The task: among 12 crystals with the Heusler structure that contain tin, find one with a bulk modulus of 195 GPa, within 6 GPa. Each candidate is calculated in turn with MACE-MPA-0 in MACE. Earlier calculations give the formation energy of each candidate. The table lists them.

```json
[
  {"candidate": "CuRu2Sn", "formation energy (eV/atom)": 0.092},
  {"candidate": "LiAg2Sn", "formation energy (eV/atom)": -0.232},
  {"candidate": "AgPd2Sn", "formation energy (eV/atom)": -0.383},
  {"candidate": "Ac2ZnSn", "formation energy (eV/atom)": -0.451},
  {"candidate": "FeRu2Sn", "formation energy (eV/atom)": 0.001},
  {"candidate": "Ni2AgSn", "formation energy (eV/atom)": -0.045},
  {"candidate": "CoRu2Sn", "formation energy (eV/atom)": 0.118},
  {"candidate": "Ni2CuSn", "formation energy (eV/atom)": -0.140},
  {"candidate": "Li2LaSn", "formation energy (eV/atom)": -0.486},
  {"candidate": "MnRh2Sn", "formation energy (eV/atom)": -0.472},
  {"candidate": "LiPd2Sn", "formation energy (eV/atom)": -0.663},
  {"candidate": "Ni2AuSn", "formation energy (eV/atom)": -0.113}
]
```

For crystals with the Heusler structure that contain tin, earlier results help. When the formation energy is higher, the bulk modulus is mostly higher as well. The choice follows this trend.

1. The search begins with Ac2ZnSn. It gives 37 GPa.
2. Too low. We move to a higher formation energy and pick CoRu2Sn (0.118 eV/atom). The result is 199 GPa.

Close enough. This is the crystal with a result near 195 GPa, and no more candidates are needed.